Solution: tuning the mean nearest-neighbour distance of GaTlBi2 (P4/mmm) through the pressure

The task is to find the pressure that brings the mean nearest-neighbour distance of GaTlBi2 (P4/mmm) to 3.346 Å within 0.002 Å. I use PET-MAD-S 1.6 in UPET for each run. For the calculations, I am limited to 0, 1.5, 3 and 6 GPa.

At 0 GPa I obtain 3.361 Å. So far the value is too high. From physics, pressure usually brings the atoms closer together. I therefore continue with 3 GPa, and the result is 3.333 Å. The straight line through the last two runs crosses the target at about 1.6 GPa. I therefore calculate at 1.5 GPa, the nearest setting, which yields 3.345 Å. That is close enough to the target of 3.346 Å, and I stop.